# A target electron affinity among films that contain oxygen

Question: which of 12 films that contain oxygen has an electron affinity of 2.50 eV, within 0.10 eV? We calculate the electron affinity with HSE03 in the unnamed plane-wave code, one candidate at a time. All structures were first relaxed with PBEsol. The calculations here then started from them. From earlier calculations, the band gap of each candidate is already known:

| candidate | crystal structure | film | band gap (eV) |
|---|---|---|---|
| TiO2(110) | P4_2/mnm | 9.7 Å | 2.643 |
| KLaTi2O6(100) | I-42m | 10.9 Å | 3.667 |
| ScZnGaO4(11-20) | R3m | 4.9 Å | 3.811 |
| TaAlO4(001) | C2/m | 12.3 Å | 5.259 |
| ZrSeO(001) | P2_13 | 8.7 Å | 2.133 |
| MgZn2CuO4(110) | – | 8 Å, Mg at the surface | 2.776 |
| ScInO3(11-20) | R3c | 5.4 Å | 3.160 |
| ZrTiO4(100) | Pmn2_1 | 7.8 Å | 5.251 |
| Zn2CuGeO4(110) | – | 8 Å, Ge at the surface | 2.337 |
| Li10V3Al5Co2O20(100) | – | 10 Å, Co at the surface | 0.380 |
| HfO2(100) | P4_2/nmc | 8.9 Å | 4.370 |
| SnO2(010) | Pbca | 9.7 Å | 2.998 |

The choice is guided by earlier results for films that contain oxygen, in which a larger band gap mostly meant a smaller electron affinity.

The first crystal calculated is TiO2(110). Result: 5.72 eV. Too high. So next a crystal with a larger band gap: TaAlO4(001), whose band gap is 5.259 eV. It gives 2.51 eV. That fits, so the search stops with this crystal after two runs.